### The volume per atom of crystals of the CsCl type that contain germanium and the search for a target value

Among 9 crystals of the CsCl type that contain germanium, the one with a volume per atom of 19.09 Å³, within 0.50 Å³, is sought. The volume per atom is calculated for one candidate at a time, with PBE in VASP. The mean atomic mass of each candidate is available beforehand. It is shown here.

```
candidate  mean atomic mass (u)
CuGe                         68
GeN                          43
PtGe                        134
NiGe                         66
GeI                         100
TlGe                        139
FeGe                         64
GeSn                         96
GeBr                         76
```

For crystals of the CsCl type that contain germanium, earlier results indicate that mean atomic mass and volume per atom mostly rise together. The candidates are chosen with this in mind.

For GeBr, taken first, a volume per atom of 23.58 Å³ is found.

This is too high. So a crystal with a lower mean atomic mass is taken next: GeN, with 43 u. It gives 11.16 Å³.

From a straight line through the last two results, about 64 u is expected for the mean atomic mass. FeGe is nearest among those left, with 64 u. It gives 12.13 Å³.

Too low a value is found. Next comes CuGe, whose mean atomic mass is higher, at 68 u. The result is 15.38 Å³.

Among the untried candidates, none has a mean atomic mass between 68 u and 76 u. This interval is where the wanted crystal is expected, given the results so far and the search rule. The search is therefore ended without a hit. The closest value was 15.38 Å³, for CuGe.